For Na2Sb2TeSe3 (Pm), the biaxial strain in the (001) plane is varied until the band gap reaches 0.66 eV within 0.01 eV. Each run is a PBEsol calculation in GPAW. The data set covers -3, -2, -1 and 0 % and no intermediate settings.

The first run, at -3 %, gives 0.74 eV. With the first run at an extreme setting and a result above the target, there is no room to go further out. The search continues with -2 % and obtains 0.70 eV. By a linear estimate from the last two runs, the target lies at about -1.0 %. Running at -1 %, the nearest available setting, gives 0.66 eV. Since this lies within the tolerance of the target, no further runs are needed.